**Which of the crystals of four elements has the net spin moment per atom we want**

Finding which of the 9 crystals of four elements has a net spin moment per atom of 0.392 μB, within 0.020 μB, meant calculating the candidates one after the other, which I did with PBE in CP2K. The geometries come from an earlier relaxation with rev-vdW-DF2, not from these calculations.

Earlier calculations give the density of states near the Fermi level for every candidate, and I have collected these in the following table.

\begin{tabular}{lr}
\hline
candidate & DOS within 0.2 eV of the Fermi level (states/eV per atom) \\
\hline
HfVSnSe6 (P3m1) & 0.34 \\
NbFeTe2Se2 (P2/m) & 0.76 \\
NbFeSe2S2 (P2/m) & 0.63 \\
ZrVSnSe6 (P3m1) & 0.37 \\
Cr2GePbO6 (P4mm) & 0.39 \\
ReMoSeS3 (P3m1) & 0.48 \\
TiSiSnC (R3m) & 0.61 \\
MnWP2Br2 (P-6m2) & 0.37 \\
NbCrSe2S2 (P2/m) & 0.35 \\
\hline
\end{tabular}

The choice was guided by earlier results for crystals of four elements, where those with a higher density of states near the Fermi level mostly have a smaller net spin moment per atom.

I started with NbFeSe2S2, whose net spin moment per atom came out at 0.000 μB.

The value fell short, so I went on to Cr2GePbO6, whose density of states near the Fermi level of 0.39 states/eV per atom is lower. It came out at 0.400 μB.

This is therefore the crystal the search was meant to find, reached after two runs.